This search looks for a density of 6.6 g/cm³, within 0.4 g/cm³, among 13 crystals of space group I4/mmm, calculating one candidate at a time with PET-MAD-S 1.6 in UPET 0.3.1.

The table lists the known mean atomic mass of each candidate.

```
candidate,mean atomic mass (u)
Ti6Ta,66.88
ZrNb3N4,53.25
Zr4P4C,55.64
Hf2Cu,140.18
HfTa2NbC4,85.17
Ba2Zn3As2O2,72.52
InCd2,113.21
ZrNb2CN2,52.84
AlAg8,98.88
CaAu3,157.75
In,114.82
V3Pd2,73.13
Nb2O5,37.97
```

Earlier results for crystals of space group I4/mmm show that a higher mean atomic mass mostly goes with a higher density. This guides the choice.

The first run, on HfTa2NbC4, yields 12.4 g/cm³. The value exceeds the target, which points to a lower mean atomic mass. Nb2O5, with 37.97 u, gives 3.4 g/cm³. A straight line through the last two results puts the target at a mean atomic mass of about 54.75 u. Of the remaining candidates, Zr4P4C comes nearest, at 55.64 u, and gives 3.8 g/cm³. A higher mean atomic mass should raise the result, so V3Pd2 (73.13 u) follows and gives 8.7 g/cm³. A linear estimate gives a mean atomic mass of about 65.63 u for the target. Among those left, Ti6Ta with 66.88 u is closest, and its value is 6.4 g/cm³. This is the crystal the search was looking for.